Here we search among 12 films that contain indium for an ionisation energy of 5.25 eV. A result within 0.02 eV counts as a match. We calculate the candidates one after another with PBE in GPAW.

The following table gives one value per candidate: its band gap, as found in earlier calculations.

| candidate | crystal structure | film | band gap (eV) |
|---|---|---|---|
| GaIn5As6(010) | Cm | 13.0 Å | 0.487 |
| In4SbAsP2(010) | Cm | 8.7 Å | 0.942 |
| AlGaIn2As4(010) | Cm | 4.2 Å | 1.678 |
| AlIn5N6(10-10) | P31m | 5.3 Å | 0.288 |
| In3Sb2P(11-20) | P3m1 | 9.1 Å | 0.786 |
| AlInAsP(11-20) | R3m | 8.2 Å | 1.364 |
| AgInTe2(110) | I-42d | 7.0 Å | 1.101 |
| InN(110) | zinc blende | 8.9 Å | 0.442 |
| LiInTe2(11-20) | P3m1 | 6.9 Å | 1.179 |
| In2Se3(110) | Imm2 | 11.6 Å | 1.249 |
| In2SbAs(11-20) | R3m | 4.5 Å | 1.249 |
| Al4InSb5(100) | Imm2 | 6.7 Å | 0.183 |

Earlier results for films that contain indium show that those with a larger band gap mostly have a higher ionisation energy as well. We can use this to guide our choice among the candidates. We begin the search with LiInTe2(11-20). The result is 5.42 eV. Since the value exceeds the target, the next candidate should have a smaller band gap. The calculation for In4SbAsP2(010), whose band gap is 0.942 eV, gives 4.96 eV. The last two results define a straight line, and that line meets the target at a band gap of about 1.091 eV. Of the remaining candidates, AgInTe2(110), with 1.101 eV, is the best match. It gives 5.24 eV. This matches the target of 5.25 eV, so this crystal is the one we were looking for. The search took three runs.